**Matching a specified minimum direct gap among sheets that contain platinum**

Using VASP and r2SCAN+rVV10, the minimum direct gap is calculated for candidates from a set of 8 sheets that contain platinum, one at a time, until a value within 0.05 eV of 2.52 eV is found. The mean nearest-neighbour distance of each candidate, known from earlier calculations, is listed below.

\begin{tabular}{lrr}
\hline
candidate & form & mean nearest-neighbour distance (Å) \\
\hline
Pt2Se3S & 2 layers & 2.4550 \\
PtO2 & single layer & 2.0349 \\
PtSnSe2S2 & 3 layers & 2.4682 \\
Pt2SnS6 & single layer & 2.4088 \\
PtTeSe & single layer & 2.5953 \\
PtSe2 & parallel, Se over Se & 2.5094 \\
PtSeS & turned 180°, Se over Se & 2.4391 \\
PtSnSe4 & 3 layers & 2.5531 \\
\hline
\end{tabular}

In earlier results for sheets that contain platinum, crystals with a larger mean nearest-neighbour distance mostly had a smaller minimum direct gap, and this is used to direct the search. The first candidate is PtSe2. Its minimum direct gap is 1.37 eV. Since the value falls short of the target, the search moves to a smaller mean nearest-neighbour distance. PtO2, at 2.0349 Å, gives 2.51 eV. The value lies within the tolerance around the target of 2.52 eV, so this crystal is the one sought.